Question: at which pressure does the band gap of Mg2FeH6 (Fm-3m) reach 2.77 eV, within 0.02 eV? We answer this with r2SCAN calculations in the unnamed code. Runs are only possible at -2, -1, 0, 1.8, 4.2, 9, 18, 30, 45 and 60 GPa.

At 18 GPa, the first calculation gives 2.63 eV.

The value is below the target. To find the direction, a second run is made at 60 GPa. The result is 2.84 eV.

Drawing a straight line through the last two results gives about 46.0 GPa. The next run is at 45 GPa, the nearest option. The result is 2.78 eV.

This value is close enough to the target of 2.77 eV. The search took three runs.